Exercise: which of 11 crystals of two elements has a longitudinal speed of sound of 4.5 km/s, within 0.3 km/s? The longitudinal speed of sound is calculated with PBE in Quantum ESPRESSO, one candidate at a time.

We already know the volume per atom of every candidate from earlier calculations. The values are as follows.

| candidate | structure | volume per atom (Å³) |
|---|---|---|
| TlBr | rock salt | 38.524 |
| SiGe | P-6m2 | 21.936 |
| GaF3 | R-3c | 12.522 |
| MgO | rock salt | 9.636 |
| In2Cd | antifluorite | 28.681 |
| WO3 | ReO3 type | 13.950 |
| LiGa2 | fluorite | 17.946 |
| ZrRu | CsCl type | 17.519 |
| VB | rock salt | 9.804 |
| SrSi2 | P4_332 | 23.462 |
| ScSb | rock salt | 25.439 |

Earlier results for crystals of two elements show that those with a larger volume per atom mostly have a lower longitudinal speed of sound. We use this to choose the next candidate.

First we calculate LiGa2. This gives 3.1 km/s.

We are too low. A crystal with a smaller volume per atom should help. GaF3 has 12.522 Å³ and gives 4.7 km/s.

So this is the crystal we wanted. The search took two runs.